At which biaxial strain in the (001) plane does the volume per atom of MnCoNi2 (Pmmm) reach 10.76 Å³, to within 0.02 Å³? Calculations with PBEsol in VASP 6.6.1 answer this. Runs are possible only at -1.5, -0.75, 0, +0.75 and +1.5 %.

First run at 0 %: the result is 10.65 Å³. The value so far is too low. Since stretching a crystal usually gives it more volume, the next setting is +1.5 %, on the side this points to. It gives 10.88 Å³. The last two runs, joined by a straight line, point to about +0.72 %. The run is made at +0.75 %, the nearest setting, and gives 10.77 Å³. The result is within the tolerance. The search is complete after three runs.